ScAlIn2N4 (Cm): finding the strain along [100] under uniaxial stress that gives a chosen uniaxial stress

For ScAlIn2N4 (Cm), the uniaxial stress depends on the strain along [100] under uniaxial stress. Runs with PET-OMat-S in UPET 0.3.1 are used to find where it equals 1.6 GPa, within 0.3 GPa. Only the settings -2, -1, +1 and +2 % can be computed.

We begin at -1 %. The result is -1.8 GPa.

At this stage the value is too low. Because more stretching needs more tensile stress, the search moves to +1 %. The result is 1.5 GPa. This lies within the tolerance. The search ends here.